A band gap of 9.1 eV, to within 0.3 eV, is sought among 10 crystals with the rock-salt structure. Each candidate in turn is calculated with G0W0@PBEsol in VASP 6.6.1. The geometries were taken from an earlier relaxation with PBEsol.

For every candidate, the mean atomic mass is known in advance:

| candidate | mean atomic mass (u) |
|---|---|
| PbS | 119.6 |
| LiCl | 21.2 |
| GeTe | 100.1 |
| AgCl | 71.7 |
| BaO | 76.7 |
| ZnO | 40.7 |
| CsBr | 106.4 |
| NaCl | 29.2 |
| RbF | 52.2 |
| LiBr | 43.4 |

In earlier results for crystals with the rock-salt structure, a smaller band gap was mostly found where the mean atomic mass was higher. This relation, limited to crystals with the rock-salt structure, is used to select candidates. First, BaO is calculated, giving a band gap of 3.2 eV. Since the result falls short of the target, LiCl is chosen next for its lower mean atomic mass of 21.2 u. Its value is 9.1 eV. The crystal sought has therefore been found, after two runs.